The question is at which biaxial strain in the (010) plane the minimum direct gap of Hf2SiSnO8 (P-1) reaches 2.922 eV, within 0.009 eV. Calculations with PBE in SIESTA answer it. The geometries come from a prior relaxation with PBEsol. Only the settings -1, -0.5, 0, +0.5 and +1 % are available for runs.

The first run is made at 0 %. It gives 2.939 eV.

The result lies above the target. The direction of change is not yet known. A second run follows at −0.5 %. It gives 2.980 eV.

The direction was wrong. A run at +0.5 % follows on the other side and gives 2.896 eV.

The search ends without a match. The target, 2.922 eV, falls between the results for 0 % and +0.5 %. These two settings are adjacent. Neither lies within the tolerance. The best result is 2.939 eV, obtained with 0 %. Interpolating linearly gives about +0.20 %.